# Setting the mean nearest-neighbour distance of AlN (rock salt) by biaxial strain in the (001) plane

At which biaxial strain in the (001) plane does the mean nearest-neighbour distance of AlN (rock salt) reach 1.9669 Å, within 0.0030 Å? PBEsol calculations in SIESTA answer this. Only the settings -3, -2, -1 and 0 % can be computed.

The search starts at 0 %, which gives 2.0262 Å. The current value is too high, and stretching a crystal usually moves its atoms apart. This points to -2 % as the next setting. It gives 1.9857 Å.

Drawing a straight line through the last two points puts the target near -2.9 %. At -3 %, the nearest available setting, the value is 1.9654 Å. The value falls within the tolerance, and no further runs are needed.